Among 10 crystals of 5 elements, we look for one whose minimum optical phonon frequency comes to 29.77 cm⁻¹, with a tolerance of 2.00 cm⁻¹. We compute the minimum optical phonon frequency candidate by candidate, using PET-OMat-S in UPET. Earlier calculations supply the bulk modulus for all candidates, and I list them here.

```
candidate,structure,bulk modulus (GPa)
ZnCuAgSiTe4,I-4,46.03
TiAlIn4As5P,Cm,53.83
TiNbAl3RhRu4,Amm2,202.78
Mg2Ni4RhRuC2,I4/mmm,182.54
CaCdCu4Sn2S8,P-42m,59.98
MgZnCd3Te4Se,C222,37.56
Co2PbAs2H2O10,C2/m,74.75
In2B2SbAs2P,Pmm2,72.01
CoNiPdPtSi8,R3m,144.74
Zn3Cd3TeSe3S2,P31m,49.50
```

Earlier results show a trend for crystals of 5 elements. When their bulk modulus is higher, their minimum optical phonon frequency is mostly higher as well, so I let this guide the choice.

The search opens with TiNbAl3RhRu4, which gives 95.08 cm⁻¹.

With the result above the target, we turn to a lower bulk modulus. The candidate MgZnCd3Te4Se has a bulk modulus of 37.56 GPa and gives 31.13 cm⁻¹.

The result falls within the tolerance, so this is the crystal the search is after.